## The volume per atom of LaHg2 (P6/mmm) as a function of biaxial strain in the (0001) plane

For LaHg2 (P6/mmm), we seek the biaxial strain in the (0001) plane at which the volume per atom comes to 26.82 Å³ within 0.03 Å³, using PBE calculations in the unnamed code. Calculations are available only at -3, -2, -1 and 0 %, so the answer must be chosen from these settings.

The first run, at −3 %, gives 26.47 Å³. The value so far is too low. Since stretching a crystal usually gives it more volume, the next run uses −1 %, which gives 26.81 Å³. This meets the target of 26.82 Å³ within the tolerance, and no further runs are needed.